Our goal here is a strain normal to the plane of 2.05 % for In2SiGeO7 (Cm), within 0.20 %. We vary the biaxial strain in the (001) plane and calculate each setting with PBEsol in Quantum ESPRESSO. Here the calculations cover -2, -1, +1 and +2 % and no other settings.

We start at +2 % and get -2.07 %.

Right now we are too low. Here the physics helps: a crystal that is stretched in a plane usually gets thinner across it. That points us to -1 %, which gives 1.01 %.

We take a linear estimate through the last two runs: about -2.0 %. The nearest available setting, -2 %, gives 2.04 %.

We now hit 2.05 % within the tolerance, which finishes the search after three runs.